Using VASP with v2-sregTM, we search for the biaxial strain in the (001) plane at which the minimum direct gap of Y2C3N6 (C2/m) comes to 2.469 eV within 0.008 eV. All calculations start from structures that had already been relaxed with HSE06. The calculations are limited to a fixed set of settings, namely -4.5, -3, -1.5 and 0 %.

We start at 0 %, which gives 2.626 eV. Next came -1.5 %, which gave 2.585 eV. It was chosen because the first run, made at the outermost setting, had produced a value that was too high, leaving only the settings on one side. A linear estimate through the two most recent results points to about -5.7 %. At -4.5 %, the nearest setting available, we get 2.469 eV. This run meets the target. At -4.5 % we obtain 2.469 eV, and the search ends after three runs.

Here are all of the runs from this part, in the order in which they were made.

| strain (%) | minimum direct gap (eV) |
|---|---|
| 0 | 2.626 |
| -1.5 | 2.585 |
| -4.5 | 2.469 |